We ask at which pressure the band gap of Ba2TiSnO6 (Fm-3m) reaches 2.730 eV, within 0.020 eV, and answer this with LDA calculations in SIESTA 5.4.2. The structures used here had previously been relaxed with r2SCAN. Calculations are available only at the following settings: 0, 3, 6 and 9 GPa.

Starting at 3 GPa, the result is 2.879 eV.

This is too high, and a single run does not show which way to go, so a second run is made at 0 GPa. It gives 2.724 eV.

With the result now inside the tolerance, the search ends. It required two runs in all.